The question addressed was at what pressure the change in volume per atom of Ge3SnTe2S2 (P4/mmm) would be -2.495 %, with a tolerance of 0.100 %. It was answered by a series of r2SCAN calculations in VASP. Runs were possible only at the following settings: 0.5, 1, 1.5 and 2 GPa.

Starting at 0.5 GPa, the calculation gave a value of -0.843 %. Because the opening run sat at an extreme of the range and its result exceeded the target, the search continued from the one side left open. Setting 1 GPa was tried next and yielded -1.646 %.

Drawing a straight line through the two most recent results gave an estimate of about 1.53 GPa. At 1.5 GPa, the nearest setting available, the value was -2.428 %. The value was within the tolerance, so the search concluded after three runs.